### How the biaxial strain in the (001) plane sets the minimum direct gap of WMoO6 (Pmm2)

Suppose we need the minimum direct gap of WMoO6 (Pmm2) to be 1.10 eV, to within 0.02 eV. At which biaxial strain in the (001) plane does that happen? Calculations with r2SCAN in VASP can tell us. These calculations start from structures that had already been relaxed with PBEsol. In this tutorial, the only settings we can run are -4.5, -3, -1.5 and 0 %.

The first calculation, at -4.5 %, gives 1.31 eV. At this point the search has one direction open: the first run used an end setting and its value was too high. So -3 % is next, and it gives 1.11 eV. Here the result matches the target of 1.10 eV within the tolerance, and the search ends.